Mean nearest-neighbour distance of YZn (CsCl type) as a function of biaxial strain in the (001) plane

The biaxial strain in the (001) plane at which YZn (CsCl type) attains a mean nearest-neighbour distance of 3.0898 Å, within 0.0020 Å, is sought through calculations with PBE in SIESTA 5.4.2. The computed data cover only the settings -2, -1, 0, +1 and +2 %.

The search starts at 0 %, with 3.0793 Å. It is known that stretching a crystal usually moves its atoms apart. As the value obtained so far is too low, +2 % is chosen next and yields 3.1019 Å. A linear estimate places the target at about +0.9 %. The run at the nearest setting, +1 %, yields 3.0893 Å. This is within the tolerance of the target, and the search ends.